Selection among films with (010) faces by ionisation energy

Calculations with PBEsol in GPAW 26.7.0 are used to find, among 14 films with (010) faces, one with an ionisation energy of 4.88 eV within 0.07 eV. Each calculation treats a single candidate. For each candidate, the table below gives the band gap obtained in previous calculations.

```
candidate        crystal structure             film  band gap (eV)
GaAgSeS(010)                    Cc            4.1 Å          2.336
Zn2NCl(010)                 Pna2_1            7.3 Å          2.236
CdHg2Te3(010)                 Imm2           13.8 Å          0.613
Al5InAs6(010)                   Cm           12.2 Å          0.921
SiGeSn(010)                     Cm  6.2 Å, H-capped          1.399
MgGeAs2(010)                Pna2_1           12.6 Å          1.047
MgZnO2(010)                   C2/m            7.5 Å          0.842
PbCO3(010)                    Pnma            5.2 Å          3.799
BaAg2SnSe4(010)               I222            3.7 Å          1.823
SrCaH4(010)                 Pmc2_1           20.8 Å          2.773
CuBiS2(010)                   Pnma            7.8 Å          0.500
Al2InP3(010)                  Imm2           17.8 Å          0.932
GeSnN2(010)                   Ima2           11.5 Å          0.616
RbK5Cl6(010)                  C2/m            6.7 Å          4.136
```

Among films with (010) faces, a larger band gap has mostly gone with a higher ionisation energy in earlier results, and the choice is made accordingly.

BaAg2SnSe4(010) is calculated first and gives 5.68 eV. This is too high, so a crystal with a smaller band gap is taken next: CuBiS2(010), with a band gap of 0.500 eV. It gives 4.92 eV. With this result the search among the crystals is complete, after two runs.